## Finding a wanted density of states near the Fermi level among crystals that contain iridium

The task is to find, among 11 crystals that contain iridium, a crystal whose density of states near the Fermi level is 0.48 states/eV per atom to within 0.05 states/eV per atom. I run WC calculations in GPAW 26.7.0 for one candidate after another. All structures come from an earlier relaxation with PBE.

As a guide, here is the known mean atomic mass of each candidate.

```
candidate            mean atomic mass (u)
IrWO4 (Cmmm)                         73.3
Sr2Ta2GaIr4 (C2/m)                  152.9
NiIrSiGe (Pmn2_1)                    87.9
LaIr3Si2 (P6/mmm)                   128.6
NiPtIr2Si4 (Pm)                      93.8
Al2PtIr (P4/mmm)                    110.3
Pt2Ir2SiGe (P3m1)                   145.9
Co2Ir (C2/m)                        103.4
TiTaIr4 (F-43m)                     166.3
CoNiIr2Si4 (Pm)                      76.8
SrIr2 (cubic Laves)                 157.4
```

Earlier results for crystals that contain iridium show that those with a higher mean atomic mass mostly have a higher density of states near the Fermi level. I use this to guide my choice. For Al2PtIr, the first crystal I calculate, the result is 0.24 states/eV per atom. To bring the value up, I go to a crystal with a higher mean atomic mass: LaIr3Si2 (128.6 u). It gives 0.32 states/eV per atom. A linear estimate based on the last two results points to a mean atomic mass of about 165.2 u. With 166.3 u, TiTaIr4 is the closest candidate left. It gives 1.33 states/eV per atom. To bring the value down, I go to a crystal with a lower mean atomic mass: Pt2Ir2SiGe (145.9 u). It gives 0.51 states/eV per atom. So this is the crystal the search was after, and I stop here.